We seek the strain along [100] under uniaxial stress at which Rb3TiF7 (P4/mbm) attains a volume per atom of 18.83 Å³ to within 0.01 Å³, determining it through PBE calculations in VASP. Only the settings -1.5, -1, -0.5 and 0 % are accessible to the calculations, which restricts the comparison to these points.

The opening run is made at 0 % and returns 18.91 Å³. The result so far was too high, and since stretching a crystal usually gives it more volume, the next run used −1 %, which gave 18.85 Å³. Linear estimation from the two most recent results places the target near −1.33 %. The closest setting on offer is −1.5 %, where the result is 18.83 Å³. The result is therefore close enough to the target, and the search concluded after three runs.